Calculations with r2SCAN+D3(BJ) in VASP are used to determine the pressure at which the lattice parameter a of TaInSe4 (P-6m2) equals 3.5275 Å, within 0.0020 Å. Calculations can be carried out at the following settings only: 0, 0.5, 1 and 2 GPa.

A first run is made at 0 GPa, and a value of 3.5439 Å is obtained. It is known that pressure usually shortens the lattice parameters. With the current value too high, the setting is therefore moved to 0.5 GPa, and 3.5382 Å is obtained. The linear estimate from the last two runs is about 1.44 GPa. Since 1 GPa is the nearest available setting, it is chosen, and it gives 3.5328 Å. As the previous step was correct in direction but short of the target, the next run is made at 2 GPa, giving 3.5225 Å. The search is ended without success. Although 3.5275 Å is bracketed by the results for 1 GPa and 2 GPa, both lie outside the tolerance. The best available setting is 2 GPa, with 3.5225 Å, while interpolation suggests that the target would be reached at about 1.51 GPa.

In the table that follows, the runs are reproduced in the sequence in which they were carried out.

| pressure (GPa) | a (Å) |
|---|---|
| 0 | 3.5439 |
| 0.5 | 3.5382 |
| 1 | 3.5328 |
| 2 | 3.5225 |